## Biaxial strain in the (110) plane needed for a chosen Fermi velocity in ReO3 (ReO3 type)

Target: a Fermi velocity of 8.584 ×10⁵ m/s for ReO3 (ReO3 type), within 0.009 ×10⁵ m/s. Setting: biaxial strain in the (110) plane. Method: WC in SIESTA 5.4.2. The available settings are limited to 0, +0.5, +1 and +1.5 %.

The first run, at 0 %, gives 8.763 ×10⁵ m/s. Run one used an extreme setting, and its value was too high. That leaves settings on one side only, and +0.5 % comes next, giving 8.705 ×10⁵ m/s.

Drawing a straight line through the last two results puts the target near +1.54 %. We run the nearest available setting, +1.5 %, and get 8.581 ×10⁵ m/s. That is within tolerance of the target, so the search stops here after three runs.